I looked for the pressure that brings the density of MnBrN (P-6m2) to 4.474 g/cm³, within 0.020 g/cm³, using rVV10 in VASP 6.6.1. The calculations can only be done at 0, 1, 2, 3 and 4 GPa. Any answer has to come from that set.

Starting at 0 GPa, the result is 4.360 g/cm³. As the value is too low and pressure raises the density, the search shifts to 2 GPa. That run gave 4.588 g/cm³. The linear estimate from the last two runs is about 1.0 GPa. I used the nearest available setting, 1 GPa, and got 4.484 g/cm³. Good enough, as it's inside the tolerance, and the search ends there.